Finding the isotropic strain at which BaTiO3 (cubic perovskite) reaches a target shortest interatomic distance

This section determines which isotropic strain brings the shortest interatomic distance of BaTiO3 (cubic perovskite) to 1.938 Å within 0.003 Å, using PBEsol in the unnamed plane-wave code. Calculations are available only at -3, -2.4, -1.8, -1.2, -0.6 and 0 %.

A first calculation at -3 % yields 1.925 Å.

So far the value is too low. It is known that stretching the lattice lengthens the bonds. The next run accordingly used -2.4 % and obtained 1.937 Å.

The value falls within the tolerance, which ends the search after two runs.